We seek the pressure that brings the lattice parameter c of PdTe2 (CdI2 type) to 5.0310 Å, within 0.0060 Å, using PBEsol calculations in the unnamed plane-wave code. Restriction: the setting is limited to 0, 1, 2 and 3 GPa.

Starting at 3 GPa: 4.9636 Å.

It is known that pressure usually shortens the lattice parameters. With the value too low, the search moves to 1 GPa, which gives 5.0349 Å. That meets the target of 5.0310 Å within the tolerance, so no further run is needed.